**HfTe2 (CdI2 type): pressure for a specified minimum optical phonon frequency**

Goal: a minimum optical phonon frequency of 86.3 cm⁻¹ for HfTe2 (CdI2 type), within 0.4 cm⁻¹, set by pressure. All runs are rVV10 calculations in VASP. Runs are possible only at 0, 0.5, 1 and 1.5 GPa.

The first run, at 0 GPa, gives 83.2 cm⁻¹.

The opening run at the end of the available range fell short of the target. With one side excluded, 1 GPa is tried next. It gives 89.0 cm⁻¹.

A straight-line estimate gives about 0.53 GPa. The nearest setting, 0.5 GPa, yields 86.3 cm⁻¹.

This is close enough to 86.3 cm⁻¹. The search is complete.